## Target volume per atom: a search through crystals that contain nickel

This search covers 12 crystals that contain nickel. It looks for a volume per atom of 13.6 Å³, within 0.1 Å³. Each run is a PBEsol calculation in VASP 6.6.1 for a single candidate. For each candidate, the mean atomic mass is already known. It is given below.

| candidate | structure | mean atomic mass (u) |
|---|---|---|
| MnFe3Ni2Pt2 | Amm2 | 91.3 |
| Nd2NiO4 | I4/mmm | 58.7 |
| NiCu5Sn2 | Amm2 | 76.7 |
| NiRu5Si3Ge3 | Imm2 | 72.2 |
| NiCu6Pt | P4/mmm | 79.4 |
| NiCu4AgSn2 | R3m | 82.3 |
| MnInNiRh | Pmmm | 82.8 |
| Ni5Pt3Si4 | P3m1 | 82.6 |
| InNi9Sn2 | P-6m2 | 73.4 |
| Fe2CoNi9 | Cmmm | 58.2 |
| Ni3PtSi4 | R3 | 60.4 |
| Ni2Cu3Au4Sn3 | P3m1 | 121.0 |

Earlier results for crystals that contain nickel show a trend. Those with a higher mean atomic mass mostly have a larger volume per atom. This guides the choice of candidates.

First, Nd2NiO4 is tried. Its volume per atom is 12.4 Å³. Too low. The next pick is NiRu5Si3Ge3, whose mean atomic mass is higher, at 72.2 u. It gives 12.8 Å³. The last result is too low. A crystal with a higher mean atomic mass is next. This is NiCu4AgSn2, with a mean atomic mass of 82.3 u. It gives 14.4 Å³. The target should lie near a mean atomic mass of 77.2 u, by a straight line through the last two results. NiCu5Sn2 has 76.7 u, the nearest value left. The calculation gives 13.6 Å³. The tolerance is met. This crystal is the result of the search.